### In5As3P2 (Imm2): minimum direct gap as a function of biaxial strain in the (010) plane

A search was made for the biaxial strain in the (010) plane that brought the minimum direct gap of In5As3P2 (Imm2) to 0.647 eV, within 0.010 eV, using calculations with HSE06 in VASP. The atomic positions and cell shapes were taken from an earlier relaxation with r2SCAN. Only the settings -0.75, 0, +0.75 and +1.5 % were accessible to the calculations.

The initial setting was 0 %, for which 0.707 eV was obtained. This was higher than the target. A single result did not show in which direction to move, so the calculation was repeated at +0.75 %, which gave 0.645 eV. This value satisfied the tolerance set for the target, and the search finished after two runs in total. Exactly 0.647 eV would be reached, by interpolation between the runs, at about +0.726 %.